Search over pressure for a target lattice parameter c of ZrHf (WC type)

It is to be determined at which pressure the lattice parameter c of ZrHf (WC type) is 5.1131 Å, with a tolerance of 0.0030 Å. PBE calculations in SIESTA 5.4.2 are used for this. Only the settings 0, 1.5, 3 and 4.5 GPa are available for the runs.

A first run was made at 0 GPa, giving 5.1324 Å. With the value so far being too high, the search is moved towards 1.5 GPa, because pressure usually shortens the lattice parameters. This run gives 5.1118 Å. The tolerance is met, so the search is ended here.